TiVO4 (I-4m2): finding the right biaxial strain in the (001) plane for a target mean nearest-neighbour distance

What biaxial strain in the (001) plane puts the mean nearest-neighbour distance of TiVO4 (I-4m2) at 1.9515 Å? Within 0.0020 Å is good enough. We try settings one by one with PET-OMat-S in UPET 0.3.1. Runs are possible at -1.5, -0.75, 0, +0.75 and +1.5 %. That's the full list.

Start with 0 %. It comes out at 1.9414 Å. Right now we are too low. Here is the physics: stretching a crystal usually moves its atoms apart. That points to +1.5 %. The result is 1.9626 Å. Put a straight line through those two points. The target sits at roughly +0.71 %. We run +0.75 %, the nearest setting, and get 1.9526 Å. That is within the tolerance. We stop here.